Question: which share of Ga replaced by Al gives Ga5Sb4As (Cm) an effective hole mass of 0.06 mₑ, within 0.01 mₑ? It is answered by runs with r2SCAN in VASP. Runs can be done only at 0, 20, 60, 80 and 100 %.

Starting at 60 %, the result is 0.15 mₑ.

Too high so far. A second run at 20 %, needed to see the direction, gives 0.10 mₑ.

Further in the same direction, at 0 %, the result is 0.06 mₑ.

This is within the tolerance, so the search ends here.